Which of 16 crystals that contain gallium has a minimum direct gap of 4.08 eV, within 0.10 eV? The minimum direct gap is calculated for one candidate at a time. The calculations use WC in FLEUR. The structures came from an earlier relaxation. That relaxation used PBE. The table lists the mean atomic mass of each candidate. These values are already known.

| candidate | structure | mean atomic mass (u) |
|---|---|---|
| AlGaO3 | R3c | 29 |
| Sc3AlGaN5 | Imm2 | 30 |
| GaAlAs2 | R3m | 62 |
| GaInP2 | P-4m2 | 62 |
| GaSbN2 | P3m1 | 55 |
| Ga3InP4 | R3m | 56 |
| GaPSe4 | I-4 | 69 |
| InGaZnO4 | R3m | 45 |
| ScGa2InO6 | Cm | 40 |
| Ga2O3 | R-3c | 37 |
| GaInAsP | I2_12_12_1 | 73 |
| ScGa2InO6 | R3 | 40 |
| ScGaN2 | P3m1 | 36 |
| ScAl2GaO6 | R3 | 26 |
| GaAlAs2 | P-4m2 | 62 |
| GaBiO3 | P6_3/mmc | 65 |

Among crystals that contain gallium, a higher mean atomic mass mostly goes with a smaller minimum direct gap. Earlier results show this. We use it to pick the next candidate.

The first calculation is for ScGaN2. It gives a minimum direct gap of 2.11 eV. This lies below the target. A lower mean atomic mass should help. ScAl2GaO6 is taken next, with a mean atomic mass of 26 u. The result is 4.12 eV. This is the crystal we were looking for.